At which biaxial strain in the (100) plane does the in-plane stress of NbW2Si3Ge3 (I4mm) reach 3.71 GPa, within 0.80 GPa? This is answered with PET-OMAD-S calculations in UPET. Calculations can be carried out only at the following settings: -2, -1, +1 and +2 %.

The first run, at -2 %, gives -8.32 GPa. So far the result is too low, and more stretching needs more tensile stress. This points to -1 % as the next setting, which yields -3.95 GPa.

A straight line through the last two runs reaches the target at about +0.8 %. The nearest available setting is +1 %, which gives 3.62 GPa. Here the result falls within the tolerance, which concludes the search.

In order of execution, the runs discussed so far are summarized below.

```
strain (%)  in-plane stress (GPa)
-2                          -8.32
-1                          -3.95
1                            3.62
```